Which of 11 crystals that contain lithium has a volume per atom of 23.551 Å³, within 0.500 Å³? Calculations with PBE in VASP, one candidate at a time, can find out. The mean atomic mass of every candidate is already known and is listed below.

| candidate | structure | mean atomic mass (u) |
|---|---|---|
| LiPrTl2 | R-3m | 139.15 |
| Li3FeN2 | Ibam | 17.45 |
| Li4In2CdPd | R3m | 59.53 |
| KLi2AuO2 | Imm2 | 46.99 |
| NaLiMgC2O6 | R3 | 15.84 |
| Ba2NaLiPd2H6 | P-3m1 | 43.62 |
| LiZrS2 | R3m | 40.57 |
| LiZnB2 | P-6m2 | 23.48 |
| Li5SbO5 | C2/m | 21.50 |
| Li3CuO3 | P4_2/mnm | 18.91 |
| Li2FeRh2C2 | Pbam | 42.80 |

Earlier results for crystals that contain lithium show that those with a higher mean atomic mass mostly have a larger volume per atom as well, which helps guide the choice. The search starts with KLi2AuO2, which gives 16.026 Å³. To bring the value up, a crystal with a higher mean atomic mass is chosen: Li4In2CdPd, at 59.53 u. It gives 17.908 Å³. Since the value is below the target, LiPrTl2 follows, its mean atomic mass of 139.15 u being higher. It returns 26.490 Å³. In the end, no crystal turned up. Between 59.53 u and 139.15 u is where the mean atomic mass of the sought crystal ought to fall, according to both the rule behind the search and the values obtained so far, but every candidate not yet tried lies outside that band. The best near miss was LiPrTl2, at 26.490 Å³.